## Finding the strain along [100] under uniaxial stress that gives Sr2NiMoO6 (I4/m) a chosen volume per atom

Wanted is the strain along [100] under uniaxial stress at which the volume per atom of Sr2NiMoO6 (I4/m) comes to 12.055 Å³, give or take 0.008 Å³. The answer comes from calculations with PBEsol in VASP 6.6.1. Results can be obtained at 0, +1, +2 and +3 % only.

A first calculation at 0 % yields 11.902 Å³. So far the value is too low. It is known that stretching a crystal usually gives it more volume. This points to +1 % as the next setting. The result is 11.952 Å³. A linear estimate from the last two runs puts the target at about +3.1 %. The closest setting on offer is +3 %. It gives 12.059 Å³. The result is close enough to the target. No further runs are needed.